Biaxial strain in the (001) plane needed for a chosen density in NbVO4 (Pmmm)

I want the biaxial strain in the (001) plane at which the density of NbVO4 (Pmmm) reaches 4.87 g/cm³, within 0.01 g/cm³. I calculate it with SevenNet-l3i5 in SevenNet. I can only run the calculation at 0, +0.5, +1 and +1.5 %.

Starting point +1.5 %. Result: 4.83 g/cm³. So far the result is too low. I know that stretching a crystal usually lowers its density. That points to +1 %, and there I got 4.87 g/cm³. This result is within the tolerance, so no further runs are needed.